Adjusting the thickness of a film with (100) faces to set the mean nearest-neighbour distance of CO2 (P4_12_12)

Using LDA in VASP, we look for the thickness of a film with (100) faces that gives CO2 (P4_12_12) a mean nearest-neighbour distance of 1.2888 Å, within 0.0040 Å. Only a discrete set of settings can be examined here, namely 4, 6, 8 and 9.9 Å.

We begin at 4 Å and obtain 1.2414 Å. Because the opening run used a setting at the end of the range and fell short, every remaining candidate lies on a single side of it. We take 8 Å next and obtain 1.3046 Å. Between the results at 4 Å and 8 Å lies the target, so we calculate next at 6 Å, which lies between them, and find 1.2882 Å. The result meets the target of 1.2888 Å within the tolerance, which ends the search after three runs.